## Setting the mean nearest-neighbour distance of W2MoS6 (single layer) by variation of biaxial strain in its plane

The aim is to find the biaxial strain in its plane that brings the mean nearest-neighbour distance of W2MoS6 (single layer) to 2.3985 Å, within a tolerance of 0.0010 Å. The calculations are carried out with Stillinger-Weber in LAMMPS 22 Jul 2025. It should be recorded that runs were possible at -1, -0.5, 0, +0.5 and +1 % and at no other settings.

At 0 %, the result was 2.3853 Å.

Given that stretching a crystal usually moves its atoms apart, a value that is too low indicates on which side the next setting should lie. Accordingly, +0.5 % was chosen and gave 2.3917 Å.

The last two results, joined by a straight line, indicate roughly +1.03 %. At +1 %, the closest setting, the result was 2.3980 Å.

The target is thus met within the tolerance, and the search concludes.